**Search over biaxial strain in the (001) plane for a wanted volume per atom of YCuSO (Pmm2)**

Here the biaxial strain in the (001) plane is varied until the calculated volume per atom of YCuSO (Pmm2) lies within 0.02 Å³ of 16.84 Å³. All runs use PBEsol in VASP. The available settings are 0, +0.8, +1.6 and +2.4 %, and runs at any other setting are not possible.

A first calculation at 0 % yields 16.63 Å³. The latest result is too low. The next setting is taken from the side indicated by the fact that stretching a crystal usually gives it more volume, so the search proceeds to +1.6 %, where the value is 16.84 Å³. The run at +1.6 % gives 16.84 Å³, which meets the target of 16.84 Å³. In total, two runs were needed.